Of 12 crystals of two elements, the aim was to identify one with a volume per atom of 13.81 Å³, to within 1.00 Å³. The volume per atom was obtained with rPW86PBE in ABACUS, candidate by candidate. The mean atomic mass of each candidate was already known and is listed in the following table.

```
candidate,structure,mean atomic mass (u)
SnSe2,CdI2 type,92.2
ZnS,zinc blende,48.7
SiC,zinc blende,20.0
PbTe,rock salt,167.4
CsBr,CsCl type,106.4
Ag2S,antifluorite,82.6
ZnSe,zinc blende,72.2
InP,zinc blende,72.9
NaCl,rock salt,29.2
KCl,rock salt,37.3
CdTe,zinc blende,120.0
CaF2,fluorite,26.0
```

Earlier results for crystals of two elements showed that those with a higher mean atomic mass mostly had a larger volume per atom, and this guided the choice of candidates.

The search began with CsBr, which gave 42.61 Å³. This was too high, so a crystal with a lower mean atomic mass was tried next: SiC, with a mean atomic mass of 20.0 u. It gave 10.78 Å³. Based on a linear estimate from the last two results, the target corresponded to a mean atomic mass of about 28.2 u. Next came NaCl, the nearest remaining candidate (29.2 u), which gave 23.45 Å³. The last two results, joined by a straight line, pointed to a mean atomic mass of about 22.2 u. The nearest remaining candidate, CaF2 with 26.0 u, gave 14.01 Å³. This crystal therefore matched the target of 13.81 Å³, and the search was complete after four runs.